Which of 14 crystals that contain copper has a Fermi velocity of 4.49 ×10⁵ m/s, within 0.20 ×10⁵ m/s? The Fermi velocity is calculated for one candidate at a time with PBEsol in VASP. The following table gives the mean nearest-neighbour distance of the candidates. The values come from earlier calculations.

| candidate | structure | mean nearest-neighbour distance (Å) |
|---|---|---|
| CoCuAg2 | P4mm | 2.579 |
| Cu3Pd | I4/mmm | 2.574 |
| AlCuPt2 | I-4m2 | 2.647 |
| ZnCuN | half-Heusler | 2.188 |
| Al2CoCu | P2/m | 2.512 |
| MgCuO2 | P-4m2 | 1.953 |
| CuIr2W | P4/mmm | 2.646 |
| Ti2CoCu | Pm | 2.526 |
| AlCuO2 | P4mm | 1.924 |
| TiCu2Ag | F-43m | 2.623 |
| AlCoCuRu | P4mm | 2.476 |
| AlCuIr2 | P4/mmm | 2.568 |
| AlCu | Fd-3m | 2.594 |
| Li2CuBi | Heusler | 2.774 |

The choice is guided by a trend seen in earlier results for crystals that contain copper. In these, the Fermi velocity is mostly higher where the mean nearest-neighbour distance is larger.

The search starts with Ti2CoCu. The result is 2.30 ×10⁵ m/s. The result falls short of the target. We therefore turn to Li2CuBi, whose mean nearest-neighbour distance of 2.774 Å is larger. Its value is 7.42 ×10⁵ m/s. A straight line through the last two results puts the target at a mean nearest-neighbour distance of about 2.632 Å. Among the remaining candidates, TiCu2Ag comes nearest with 2.623 Å, and it gives 3.17 ×10⁵ m/s. By a linear estimate from the last two results, the target corresponds to a mean nearest-neighbour distance near 2.670 Å. The closest remaining candidate is AlCuPt2 (2.647 Å), which yields 6.58 ×10⁵ m/s. Since the value is too high, the next candidate should have a smaller mean nearest-neighbour distance. For CuIr2W (2.646 Å), the result is 5.31 ×10⁵ m/s. After five runs, the search has not found the wanted crystal. The results and the guiding rule place its mean nearest-neighbour distance between 2.623 Å and 2.646 Å, with 4.49 ×10⁵ m/s as the aim. No untried candidate falls in this interval. The nearest value came from CuIr2W, with 5.31 ×10⁵ m/s.